For SrTiAl2O6 (R32), which pressure brings the lattice parameter a to 5.169 Å, within 0.002 Å? We calculate it with PBEsol, using VASP. The available runs are at 0, 1.5, 3 and 6 GPa only.

The first calculation is at 0 GPa, and it gives 5.192 Å.

The value so far is too high. Since pressure usually shortens the lattice parameters, the next setting to try is 3 GPa, and it gives 5.168 Å.

The result matches 5.169 Å within the tolerance, which ends the search after two runs.

If we interpolate, the exact value 5.169 Å falls at roughly 2.88 GPa.